## Tuning the volume per atom of AlN (wurtzite) by biaxial strain in the (0001) plane

Target: a volume per atom of 10.65 Å³ for AlN (wurtzite), with a tolerance of 0.03 Å³. The setting to vary is the biaxial strain in the (0001) plane, and the calculations use PET-OMAD-S in UPET 0.3.1. The settings available for the runs are -1.2, 0, +1.2 and +2.4 %, and no others.

The first run, at 0 %, gives 10.47 Å³. Our value is too low, and stretching a crystal usually gives it more volume. The search therefore moves to +1.2 %, where we get 10.64 Å³. That is within the tolerance, and the search ends after two runs.